Among 9 films with (010) faces, we look for one whose ionisation energy equals 7.896 eV to within 0.100 eV. The ionisation energy is calculated with r2SCAN+D3(BJ) in VASP, one candidate after another. Before these calculations were made, the crystal structures had been relaxed with a different method, PBEsol. The following table summarises the band gap for all candidates, as obtained in earlier calculations.

| candidate | crystal structure | film | band gap (eV) |
|---|---|---|---|
| Al6As5P(010) | Cm | 18.0 Å | 1.3 |
| SrCl2(010) | Pnnm | 16.6 Å | 5.8 |
| Si2GeN4(010) | P2_1/m | 7.4 Å | 1.3 |
| Al2BAs2P(010) | – | 11 Å, P at the surface | 0.9 |
| Al2InAsP2(010) | Imm2 | 12.0 Å | 1.1 |
| SnSiO4(010) | Cmmm | 12.9 Å | 2.0 |
| GaInAs2(010) | Cm | 8.3 Å | 1.3 |
| Ga3AsPN(010) | Cm | 3.7 Å | 2.4 |
| Al2BAs3(010) | – | 11 Å, As at the surface | 0.8 |

Within films with (010) faces, earlier results show that a higher ionisation energy is mostly found together with a larger band gap, and we let this guide the choice.

1. Beginning with Si2GeN4(010), we find an ionisation energy of 6.084 eV.
2. To raise the result, a candidate with a larger band gap is selected: Ga3AsPN(010) (2.4 eV), giving 5.816 eV.
3. The result for Ga3AsPN(010) moved away from the target, against the rule of thumb, so the band gap is evidently not all that counts. We nevertheless continue the search. As the last result is too low, we pick SrCl2(010), whose band gap of 5.8 eV is larger, and find 7.881 eV.

The search ends with SrCl2(010), whose value of 7.881 eV meets the target after three runs.